Among 12 crystals that contain titanium, one is to be found whose density of states near the Fermi level equals 0.697 states/eV per atom within a tolerance of 0.020 states/eV per atom. The candidates are calculated one after another, with r2SCAN+SOC in the unnamed code. The geometries were taken from an earlier relaxation carried out with PBE. The search is guided by the mean atomic mass, which is known for each candidate and given in the table below.

| candidate | mean atomic mass (u) |
|---|---|
| TiW2 (C2/m) | 138.5 |
| Sr2TiNbO6 (P4/mmm) | 41.2 |
| TiRe2Mo (Heusler) | 129.1 |
| ZrTi3Si4 (Pm) | 43.4 |
| TiTaAlC (P-3m1) | 67.0 |
| TiZn2Ni2Au (P4mm) | 82.2 |
| Ti3WCN (Imm2) | 58.9 |
| Ti2CuPt (P4/mmm) | 88.6 |
| HfTiN2 (Pmmn) | 63.6 |
| TiAl4W (Amm2) | 56.6 |
| TiTaNb2C3 (R3m) | 64.4 |
| TiTaAl4 (Amm2) | 56.1 |

For crystals that contain titanium, earlier results indicate that the density of states near the Fermi level is mostly higher where the mean atomic mass is higher. This trend is used in choosing the next candidate. A first calculation is made for Ti2CuPt, giving 1.175 states/eV per atom. The value lies above the target. A candidate with a lower mean atomic mass is therefore needed, and ZrTi3Si4, with 43.4 u, is calculated, giving 0.277 states/eV per atom. If the last two results are joined by a straight line, the target corresponds to a mean atomic mass of roughly 64.5 u. Among those not yet calculated, TiTaNb2C3 (64.4 u) is nearest, and the result is 0.515 states/eV per atom. A straight line through the last two results puts the target at a mean atomic mass of about 80.5 u. Of the remaining candidates, TiZn2Ni2Au comes nearest (82.2 u), and it gives 0.696 states/eV per atom. This crystal is therefore the one sought, and the search is ended.